Aim: find the biaxial strain in the (001) plane at which ZrPtSi2 (Pmn2_1) has a density of 9.38 g/cm³, within 0.02 g/cm³. Calculations with PBEsol in VASP 6.6.1. Runs can be set up at -3, -1.5, 0, +1.5 and +3 %. Intermediate settings are not possible.

Initial setting 0 %. Result: 9.19 g/cm³. Current value: too low. Since stretching a crystal usually lowers its density, the next setting is -3 %. Result: 9.42 g/cm³. Target bracketed by -3 % and 0 %. Run at -1.5 % gives 9.32 g/cm³. Between -3 % and -1.5 % there is no further setting, and the target 9.38 g/cm³ lies between their results without either being within tolerance. Nearest result: 9.42 g/cm³, from -3 %. Estimated crossing by straight line: about -2.4 %.